This search seeks the biaxial strain in the (0001) plane for which Ga3As2P (P3m1) has a band gap of 0.358 eV, with a tolerance of 0.010 eV. Each run is a PBE calculation performed in VASP. Calculations are available only at the following settings: -1.5, -0.75, 0, +0.75 and +1.5 %.

The first run, at +0.75 %, gives 0.453 eV.

This is above the target, and a single run does not show in which direction to move. A second run is therefore made at -0.75 %, giving 0.574 eV.

A linear estimate from the last two runs places the target near +1.93 %. The closest setting available is +1.5 %, which yields 0.355 eV.

The target of 0.358 eV is thereby met within the tolerance, and the search stops here.